**Target density of BAsO4 (I-4): search over pressure**

For BAsO4 (I-4), the pressure is varied until the density is 3.91 g/cm³ within 0.03 g/cm³. All runs use PBEsol in VASP. The settings open to calculation are 0, 2.5, 5 and 10 GPa, and no others.

At 10 GPa the result is 4.17 g/cm³. The current value is too high. It is known that pressure raises the density. The next setting is therefore 5 GPa, giving 3.90 g/cm³. This is within the tolerance. The search is complete after two runs. Between the runs, 3.91 g/cm³ is reached at about 5.19 GPa by interpolation.